# Selecting among crystals that contain sodium by minimum direct gap

The aim was to identify which of 10 crystals that contain sodium had a minimum direct gap of 4.04 eV within 0.10 eV. Candidates were calculated one after the other with r2SCAN in the unnamed plane-wave code.

Prior calculations supplied the formation energy for the candidates, which is tabulated as follows.

```
candidate,structure,formation energy (eV/atom)
NaScZn4P4,P2/m,-0.66
BaNa2SiS4,I-42m,-1.55
K3NaTe2O8,P-3m1,-1.51
NaBiS2,I4_1/amd,-0.87
NaZn2AlTe4,I-42m,-0.65
K3NaSe2O8,P-3m1,-1.54
Na3LiNb4O12,C2,-2.70
NaAu7O4,C2/m,-0.20
Na2HfZnO4,C2/m,-2.49
NaAlS2,I-42d,-1.44
```

Earlier results for crystals that contain sodium showed that those with a higher formation energy mostly had a smaller minimum direct gap. This trend guided the choice of candidates. First, 4.33 eV was obtained for Na3LiNb4O12. The result exceeded the target, so a candidate with a higher formation energy was calculated next. For Na2HfZnO4, with -2.49 eV/atom, the result was 3.97 eV. The result met the target of 4.04 eV within the tolerance, and this crystal was taken as the one sought.